The target is a band gap of 1.184 eV ± 0.010 eV for Si4SnC5 (R3m). The shear strain between [1-100] and [0001] is varied, and each setting is evaluated with PBE in CP2K. Runs can be carried out at 0, +2.25, +4.5 and +6.75 % and at no other settings.

The first setting tested was 0 %, giving 1.244 eV. A value that was too high was obtained with the first run, which used an extreme setting. Settings on one side only are left to be tried. +2.25 % was run next and yielded 1.183 eV. This is within the tolerance of the target, and the search was ended after two runs. An exact value of 1.184 eV would be expected at approximately +2.21 %, by interpolation between the runs.